## Matching a wanted mean nearest-neighbour distance within a set of crystals of space group F-43m

Here we search 12 crystals of space group F-43m for a mean nearest-neighbour distance of 2.6989 Å, allowing 0.0200 Å. The calculations use PET-OMat-S in UPET 0.3.1 and treat one candidate at a time.

Below, the candidates are listed with their mean atomic mass, which we know beforehand.

```
candidate   mean atomic mass (u)
Fe3O4                         33
MnGaPtRu                     105
LuYMgOs                      120
Cu2PdSn                       88
ScHfCo4                       77
Li2AuGe                       71
CoNi2Pd                       71
TiAlWMo                       89
ZrHfFe4                       82
CsLaTaFeO6                    60
YHfFe4                        82
ZnCr4CdS8                     46
```

Earlier results for crystals of space group F-43m show that those with a higher mean atomic mass mostly have a larger mean nearest-neighbour distance. We use this to guide the choice of candidates.

Our starting candidate is ZrHfFe4. Its mean nearest-neighbour distance turns out to be 2.6107 Å. This is too low, so we turn to a crystal with a higher mean atomic mass: Cu2PdSn, whose mean atomic mass is 88 u. It gives 2.7062 Å. Since this falls within the tolerance, this crystal is the answer, found after two runs.